## Volume per atom of TiWAs2 (Imm2) as a function of biaxial strain in the (010) plane

At which biaxial strain in the (010) plane does the volume per atom of TiWAs2 (Imm2) reach 17.064 Å³, within 0.020 Å³? Calculations with optB88-vdW in CP2K are used to find out. The available settings are limited to -1, -0.5, 0, +0.5 and +1 %.

The search opens with a run at 0 %. The result is 16.869 Å³. +1 % comes next, because the value is too low and stretching a crystal usually gives it more volume. This run gives 17.053 Å³. This is close enough to 17.064 Å³, and the search ends.